We want the mean nearest-neighbour distance of ZrVN2 (R-3m) to come to 2.153 Å, within 0.001 Å, by changing the pressure. Calculations with PET-OMat-S in UPET show when it does. The choice is limited to 0, 2, 4, 6 and 8 GPa, the only settings at which runs can be made.

The first run, at 2 GPa, gives 2.166 Å.

The current value is too high. Since pressure usually brings the atoms closer together, we choose 6 GPa, and the result is 2.153 Å. This is within the tolerance, so the search stops here.